This memo tracks a search on CdHgTeS (P4/mmm). The pressure is varied until the lattice parameter a is 4.009 Å within 0.003 Å. All runs use PBEsol in the unnamed code. Results can be obtained only for 0, 1.5, 3 and 4.5 GPa.

First run, at 4.5 GPa: 3.968 Å. It is known that pressure usually shortens the lattice parameters. The value is too low, so 3 GPa is the next setting. It gives 3.989 Å. By a straight line through the last two results, the target lies at about 1.6 GPa. Closest setting: 1.5 GPa. It gives 4.011 Å. This falls within the tolerance, and the search is done.